# Finding a crystal with the wanted elastic constant C12 among crystals of space group R-3m

I looked for a crystal among 10 crystals of space group R-3m with an elastic constant C12 of 160.4 GPa, give or take 4.0 GPa. Each candidate was calculated in turn with PET-OMat-S in UPET.

Earlier calculations already give the mean nearest-neighbour distance for all candidates. Here they are:

```
candidate  mean nearest-neighbour distance (Å)
Al2TeN                                   2.399
Ba2PBr                                   3.293
Ta2SiC                                   2.322
Sc2SeS                                   2.626
GaAuO2                                   2.048
Hf3Nb2N5                                 2.240
HgPb3Te4                                 3.216
Co2Ni2Pt                                 2.483
Ti3Co4Rh                                 2.423
Hf2Ta3N5                                 2.228
```

In earlier results for crystals of space group R-3m, the elastic constant C12 is mostly lower when the mean nearest-neighbour distance is larger. This trend guides the choice.

I started with HgPb3Te4, which gives 55.9 GPa. That is too low, so next is a crystal with a smaller mean nearest-neighbour distance: Ti3Co4Rh, with 2.423 Å. It gives 158.8 GPa. That matches the target of 160.4 GPa within the tolerance, so this crystal is the one, found after two runs.